The task: find the thickness of a film with (11-20) faces that gives Si3C (R3m) a surface energy of 0.98 J/m², within 0.01 J/m². We use PBEsol in VASP 6.6.1. Only the settings 6.6, 9.9, 13.2 and 16.5 Å are available for a run, and the search stays within them.

We start at 13.2 Å and obtain 0.87 J/m².

The result lies below the target, and one run leaves the direction open. We therefore calculate at 9.9 Å and find 0.98 J/m².

The result falls within the tolerance, which completes the search.